### Which of the crystals that contain cobalt has the required maximum lasting d-shell moment

Which of 9 crystals that contain cobalt has a maximum lasting d-shell moment of 0.406 μB, within 0.100 μB? We calculated the maximum lasting d-shell moment for one candidate at a time with PBEsol+DMFT in w2dynamics. The geometries used here come from an earlier relaxation with r2SCAN. DMFT describes the paramagnet at 600 K. The maximum instantaneous d-shell moment of each candidate is already known from earlier calculations:

```
candidate            max. instantaneous moment of a d shell (μB)
CoAuSn4 (P4/mmm)                                           1.363
ZrTaCo4Si4 (Cmmm)                                          1.342
Ga2Co3GeSn (C2/c)                                          1.381
MnCo2Pb (Heusler)                                          3.797
Mn2CoSi (F-43m)                                            3.098
CoSiGe (P4/nmm)                                            1.297
Co2B (antifluorite)                                        1.475
Co2ReGe (Heusler)                                          1.462
VCo2Ge2 (I4/mmm)                                           2.867
```

Among earlier results for crystals that contain cobalt, those with a larger maximum instantaneous d-shell moment mostly have a larger maximum lasting d-shell moment, which guides the choice here.

1. Starting with CoSiGe, we obtain 0.044 μB.
2. That is too low, so next is a crystal with a larger maximum instantaneous d-shell moment: Co2B, at 1.475 μB. It gives 0.364 μB.

So this is the one, and the search is complete after two runs.